Finding the biaxial strain in the (0001) plane that gives TiSe2 (CdI2 type) a target Fermi velocity

At which biaxial strain in the (0001) plane does the Fermi velocity of TiSe2 (CdI2 type) reach 4.40 ×10⁵ m/s, within 0.02 ×10⁵ m/s? I answer this with PBE+D3(BJ) calculations in GPAW. Only the settings -1, -0.5, 0, +0.5 and +1 % can be calculated here.

My first run is at 0 % and yields 4.20 ×10⁵ m/s. This is below the target, and one run does not show which way to move. A second run at +1 % gives 3.97 ×10⁵ m/s. Drawing a straight line through the last two results, I expect the target at about −0.87 %. At −1 %, the nearest setting, I get 4.40 ×10⁵ m/s. With this, the search is done. The result is within the tolerance, and it took three runs.